## Defect formation energy across germanium vacancies in crystals that contain germanium: a search for a target value

We search among 9 germanium vacancies in crystals that contain germanium for one with a defect formation energy of 2.086 eV within 0.070 eV, computing one candidate at a time with SevenNet-0 in SevenNet.

We take the outward shift of the neighbours of each candidate from earlier calculations and collect it in the table below.

```
candidate,crystal structure,defect,mean outward shift of neighbours (Å)
Si3Ge2,R3m,"Ge vacancy (site 4 of 4), cell of 29 atoms",-0.635
NiPd2RuGe2,P-4m2,"Ge vacancy, cell of 23 atoms",-0.096
Ge9Sn,R3m,"Ge vacancy (site 7 of 9), cell of 29 atoms",-0.304
MgGeO3,R32,"Ge vacancy, cell of 39 atoms",0.207
SiGe,Imm2,"Ge vacancy (next to 2 Ge and 2 Si), cell of 31 atoms",-0.288
Si2Ge13Sn,P3m1,"Ge vacancy (site 8 of 13), cell of 63 atoms",-0.403
Si3Ge3SnC,R3m,"Ge vacancy, cell of 31 atoms",-0.252
SiGe3,P3m1,"Ge vacancy (site 5 of 9), cell of 35 atoms",-0.603
Si13Ge3,Cm,"Ge vacancy (site 3 of 3), cell of 31 atoms",-0.231
```

The choice follows a trend seen in earlier results for germanium vacancies in crystals that contain germanium. Those with a larger outward shift of the neighbours mostly also have a higher defect formation energy.

The search opens with the Ge vacancy in MgGeO3. Its defect formation energy is 9.783 eV.

Too high. Next comes the Ge vacancy in SiGe3, with a smaller outward shift of the neighbours of -0.603 Å. We obtain 1.355 eV.

To raise the result, we pick the Ge vacancy in Ge9Sn, whose outward shift of the neighbours is larger at -0.304 Å. The calculation gives 1.143 eV.

With the Ge vacancy in Ge9Sn we move away from the target despite its outward shift of the neighbours. We keep searching. Since the result is too low, we go to a larger outward shift of the neighbours: the Ge vacancy in Si13Ge3, at -0.231 Å, gives 2.069 eV.

With its value inside the tolerance around the target of 2.086 eV, this crystal completes the search after four runs.